A crystal with a substitution energy of 0.83 eV, within 0.06 eV, was sought among 12 zinc-doped crystals. The substitution energy was calculated for one candidate after another with PBE in GPAW 26.7.0. Listed below is the distance to the site's neighbours of each candidate, taken from earlier calculations.

| candidate | crystal structure | defect | mean distance to neighbours (Å) |
|---|---|---|---|
| AlInCu2S4 | I-4 | Zn-doped, cell of 32 atoms | 2.3689 |
| InN | wurtzite | Zn-doped, cell of 36 atoms | 2.0841 |
| LiGeB4 | Pmmm | Zn-doped, cell of 24 atoms | 2.5067 |
| Fe9Co7 | Pm-3m | Zn-doped, cell of 32 atoms | 2.5099 |
| Cu3Pd | Cu3Au type | Zn-doped, cell of 32 atoms | 2.6162 |
| GaSe | – | Zn-doped, sheet, cell of 36 atoms | 2.4783 |
| ZrCdCu2 | Heusler | Zn-doped, cell of 32 atoms | 2.8063 |
| In2BAs2P | I-4m2 | Zn-doped, cell of 30 atoms | 2.5759 |
| GaCd2CuSe4 | I-42m | Zn-doped, cell of 32 atoms | 2.4910 |
| Be5Al4Fe2 | C2/m | Zn-doped, cell of 33 atoms | 2.3041 |
| Al4C3 | C2/m | Zn-doped, +1.2% biaxial strain in the (11-20) plane, cell of 28 atoms | 2.1035 |
| GaTe | NiAs type | Zn-doped, cell of 36 atoms | 2.9255 |

The candidates were chosen with the help of earlier results for zinc-doped crystals, in which a larger distance to the site's neighbours mostly goes together with a lower substitution energy. The first candidate taken was Zn-doped Al4C3, and its substitution energy came out as 2.57 eV. To bring the result down, Zn-doped GaSe was taken next, as its distance to the site's neighbours of 2.4783 Å is larger. It gave 0.85 eV. The target of 0.83 eV is met within the tolerance, so this crystal is the one that was sought.